The aim is to find the pressure at which the volume per atom of MnNi (Amm2) reaches 10.580 Å³ within 0.060 Å³. Each run uses PBEsol in GPAW. Only the settings 0, 5, 10 and 15 GPa are available for calculation.

At 0 GPa, the first run yields 10.734 Å³.

The search has so far given a value that is too high. We used the fact that pressure lowers the volume per atom to choose the next setting. That setting is 10 GPa. The result is 10.220 Å³.

From a straight line through the last two results, the target lies at about 3.0 GPa. The next run is at 5 GPa and gives 10.455 Å³.

The search stops at the neighbouring settings 0 GPa and 5 GPa. The target of 10.580 Å³ lies between the two results. Neither of them is within the tolerance. We report 5 GPa as the closest, with 10.455 Å³. A straight-line estimate between the two gives about 2.8 GPa.

All runs described above are collected in the following table in chronological order.

| pressure (GPa) | volume per atom (Å³) |
|---|---|
| 0 | 10.734 |
| 10 | 10.220 |
| 5 | 10.455 |